The goal here is to find, among 12 crystals of space group Pm, a crystal with a band gap of 2.0 eV, within 0.1 eV. Each candidate is calculated separately with revPBE in GPAW. The crystal structures were relaxed beforehand with PBEsol, a different method from the one used for these calculations. We already have the mean atomic mass for all candidates, as listed below.

```
candidate     mean atomic mass (u)
Cu3AgPt2                    114.78
Ge5SnN8                      42.42
BaCaTi2O6                    36.91
Sr2SeSO6                     38.23
Ga5Sb2AsP2                   72.90
HfSi2GeSn2N8                 46.91
BaCaZr2O6                    45.59
ZrHfNb2O8                    48.63
TaNb2VC2N2                   58.72
SiGe4SnN8                    39.24
Cu3AgRh2                     84.05
NaLaZn2Cd2P4                 64.14
```

For crystals of space group Pm, a higher mean atomic mass has mostly gone together with a smaller band gap in earlier results, and this helps us decide which candidate to try.

A first calculation for Ga5Sb2AsP2 gives 0.3 eV.

Since the result is below the target, we look for a lower mean atomic mass. Ge5SnN8, at 42.42 u, gives 1.6 eV.

The value falls short of the target, so we go to a lower mean atomic mass. For BaCaTi2O6 (mean atomic mass 36.91 u), the result is 2.1 eV.

The search ends here, as this crystal matches what we were looking for.